The question addressed here is the biaxial strain in the (0001) plane needed for the strain normal to the plane of As (R-3m) to reach 3.15 % within 0.60 %. It is answered by r2SCAN+D3(BJ) calculations run in GPAW. Calculations are available only at -2.4, -1.2, +1.2 and +2.4 %.

At +1.2 %, the starting point, the value is -1.76 %.

So far the value is too low. It is known that a crystal that is stretched in a plane usually gets thinner across it. The next run accordingly used -2.4 % and obtained 8.61 %.

A straight line through the previous two results crosses the target at about -0.5 %. Taking the nearest available setting, -1.2 %, yields 2.94 %.

This meets the target 3.15 % within the tolerance, and no further run is needed.